Screening of films that contain gallium for a target electron affinity

It is to be found which of 9 films that contain gallium reaches an electron affinity of 3.199 eV to within 0.040 eV. For this, PBE calculations in CP2K are run on one candidate at a time. Before the values were calculated, the structures were relaxed with LDA. Values of band gap from earlier calculations are given below for each candidate.

| candidate | crystal structure | film | band gap (eV) |
|---|---|---|---|
| Li3AlGa2O6(100) | C2/m | 12.9 Å | 2.23 |
| Ga3AlN4(010) | Cm | 6.3 Å | 2.18 |
| ScGaN2(11-20) | R-3m | 7.7 Å | 0.81 |
| Ga2InAs3(100) | Imm2 | 6.1 Å | 0.24 |
| GaSb(110) | zinc blende | 17.1 Å | 0.50 |
| LiGaO2(11-20) | R-3m | 7.2 Å | 2.56 |
| GaAlSb2(11-20) | R3m | 4.3 Å | 1.23 |
| AgGaS2(110) | I-42d | 5.9 Å | 1.74 |
| Ga2S3(100) | Imm2 | 12.6 Å | 1.95 |

The selection is guided by a trend seen in earlier results for films that contain gallium: where the band gap is larger, the electron affinity is mostly smaller.

1. A first calculation was made for Ga2InAs3(100), giving 4.684 eV.
2. Since the result was too high, LiGaO2(11-20) was chosen next for its larger band gap of 2.56 eV. A value of 3.193 eV was obtained.

The result matches the target, 3.199 eV, and this crystal is accepted. The search is completed after two runs.